The question is which of the 12 crystals of four elements reaches an effective hole mass of 2.187 mₑ within 0.100 mₑ. Each candidate gets its own calculation with PBEsol in SIESTA 5.4.2. The structures were not relaxed with the method used here. They were relaxed with LDA first.

The table below gives the band gap of each candidate, taken from earlier calculations.

\begin{tabular}{lr}
\hline
candidate & band gap (eV) \\
\hline
Sc2GaInO6 (P-3m1) & 2.3 \\
Y6ScInN8 (C2/m) & 0.4 \\
Na2Cu2TeSe (P4mm) & 0.4 \\
TaNbB2O8 (I-4m2) & 3.0 \\
ScTaSi2O8 (I-4m2) & 3.6 \\
Cs2Pb2Br3Cl3 (Cm) & 1.6 \\
Sc2GaPO7 (Cm) & 4.6 \\
YTaSi2O8 (I-4m2) & 3.4 \\
Lu2GaInO6 (P-3m1) & 1.2 \\
ZrHfTiO6 (P3m1) & 2.0 \\
BaCaPt3O8 (R3m) & 0.4 \\
CaPt3PbO8 (R3m) & 0.3 \\
\hline
\end{tabular}

Earlier results on crystals of four elements give a trend. Where the band gap is larger, the effective hole mass is mostly larger. The choice of candidate follows it. The search starts with TaNbB2O8, whose effective hole mass is 1.817 mₑ. The result is below the target, so a crystal with a larger band gap comes next. This is ScTaSi2O8, with 3.6 eV. Its result is 2.232 mₑ. This is the crystal sought. The search took two runs.